For 12 crystals with the spinel structure, a shear modulus of 30 GPa is sought, within 6 GPa. One candidate at a time is calculated, using r2SCAN in VASP 6.6.1.

Earlier work provides volume per atom for each candidate, as listed in the following table.

| candidate | volume per atom (Å³) |
|---|---|
| Mg2SnO4 | 11.23 |
| In2CdSe4 | 26.78 |
| Cd2SnO4 | 13.99 |
| Hf2SiN4 | 11.46 |
| Mg2SiO4 | 9.32 |
| MgAl2O4 | 9.41 |
| Al2CdSe4 | 22.90 |
| SiSn2N4 | 11.38 |
| MgGa2O4 | 10.40 |
| Y2CdSe4 | 28.85 |
| HgAl2Se4 | 23.07 |
| Ge2SiN4 | 9.36 |

Earlier results are available for crystals with the spinel structure. They show that those with a larger volume per atom mostly have a lower shear modulus, and the candidates are chosen accordingly. The search begins with Mg2SiO4. It gives 132 GPa. The result is too high. A larger volume per atom is therefore sought. Al2CdSe4 is chosen (22.90 Å³), and it gives 29 GPa. This crystal meets the requirement. The search is finished after two runs.